Among 11 crystals of space group Pmm2, we looked for one with a mean nearest-neighbour distance of 2.33 Å, within 0.02 Å. The mean nearest-neighbour distance was calculated with PBEsol in Quantum ESPRESSO 7.5, candidate by candidate. Each candidate came with a known mean atomic mass, shown below.

| candidate | mean atomic mass (u) |
|---|---|
| Al2In2SbAsP2 | 68 |
| TiGeSeO2 | 46 |
| Mo2AsP | 74 |
| Ba2ScNbO6 | 51 |
| CaZnSO | 38 |
| Ni8SiGe3 | 60 |
| HfTiSiGe | 82 |
| GaInSbP | 84 |
| CaTi2SnO6 | 35 |
| Ga2In2AsP3 | 67 |
| Sr2ZrSnO6 | 48 |

We relied on a trend seen in crystals of space group Pmm2. Where the mean atomic mass was higher, the mean nearest-neighbour distance was mostly larger too. The next candidate was picked on that basis.

GaInSbP was calculated first. The mean nearest-neighbour distance was 2.52 Å. This was too high. We picked Al2In2SbAsP2, with a lower mean atomic mass of 68 u. The result was 2.48 Å. That was too high. So a crystal with a lower mean atomic mass came next: Ni8SiGe3, with 60 u. It gave 2.34 Å. This was the one. It met the target of 2.33 Å, and the search ended after three runs.